Goal: a volume per atom of 30.75 Å³ (within 0.10 Å³) for BaMg2Sb2 (P-3m1), reached by changing the pressure. Calculations were done with AM05 in Quantum ESPRESSO. Calculations could be set up at 0, 1.5, 3 and 4.5 GPa and at no other settings.

The first run, at 0 GPa, gave 31.90 Å³. Because pressure lowers the volume per atom and the last result was too high, the next setting followed directly: 3 GPa. Its run gave 29.80 Å³. Drawing a straight line through the last two results put the target near 1.6 GPa. The closest setting we could use was 1.5 GPa. It gave 30.76 Å³. It lay within the tolerance, and the search stopped there.